Which pressure gives Mg2SiO4 (Pnma) the wanted maximum zone-centre phonon frequency without LO shift

Using PBEsol in VASP, I searched for the pressure at which Mg2SiO4 (Pnma) has a maximum zone-centre phonon frequency without LO shift of 976 cm⁻¹, to within 2 cm⁻¹. The available runs cover 0, 1.5, 3, 4.5 and 6 GPa and nothing in between.

The first run, at 0 GPa, gives 965 cm⁻¹. My first run used a setting at one end of the available range, and the value came out too low. That left only the settings on one side. I ran 3 GPa next, and it gave 981 cm⁻¹. A linear estimate gives about 2.1 GPa. The nearest available setting is 1.5 GPa, and there the value is 973 cm⁻¹. This search has no successful setting. Between the neighbouring settings 1.5 GPa and 3 GPa the result passes the target of 976 cm⁻¹, but neither run lands within the tolerance. I record 1.5 GPa, at 973 cm⁻¹, as the closest. A straight line between the two results crosses the target at about 2.1 GPa.